**Selecting a crystal from crystals of space group P31m by its bulk modulus**

The task is to identify, among 13 crystals of space group P31m, a crystal whose bulk modulus equals 187.1 GPa within 7.0 GPa. Calculations are performed with PET-OMat-S in UPET 0.3.1 for one candidate at a time.

The starting point is the mean nearest-neighbour distance of the candidates, taken from earlier calculations and given in the following table.

| candidate | mean nearest-neighbour distance (Å) |
|---|---|
| TaSi5C6 | 1.9094 |
| AlGa2In3P6 | 2.4321 |
| Ta2NbCr3N6 | 1.9461 |
| AlGa2In3As3P3 | 2.5051 |
| Zn6Se5S | 2.4341 |
| Al3GaB2N6 | 1.7148 |
| AlGa2In3Sb6 | 2.7463 |
| B6As2PN3 | 1.7218 |
| Al5GaN6 | 1.9063 |
| Cd2BiAsSe6 | 2.6717 |
| Na2Cu3AgCl6 | 2.4112 |
| AlGa2In3N6 | 1.9863 |
| AlGa2In3As6 | 2.5377 |

In earlier results for crystals of space group P31m, those with a larger mean nearest-neighbour distance have mostly shown a lower bulk modulus, and the selection of candidates relies on this.

We begin with Cd2BiAsSe6, and the calculation gives 25.2 GPa.

Because the last result is too low, we move to Al5GaN6, whose mean nearest-neighbour distance of 1.9063 Å is smaller. The calculation yields 188.6 GPa.

That agrees with the target of 187.1 GPa closely enough, so this is the crystal in question, and the search stops.